Target for this search: a density of 4.37 g/cm³ for SnS2 (R-3m), within 0.01 g/cm³, set by choosing the strain along [1-100] under uniaxial stress. The runs are done with rev-vdW-DF2 in VASP 6.6.1. Runs are possible only at the following settings: -2.4, -1.2, 0, +1.2 and +2.4 %.

The first run, at 0 %, gives 4.33 g/cm³.

At present the value is too low. Physics tells us that stretching a crystal usually lowers its density, so -2.4 % comes next. Its result is 4.37 g/cm³.

That is close enough to 4.37 g/cm³, and the search stops after two runs.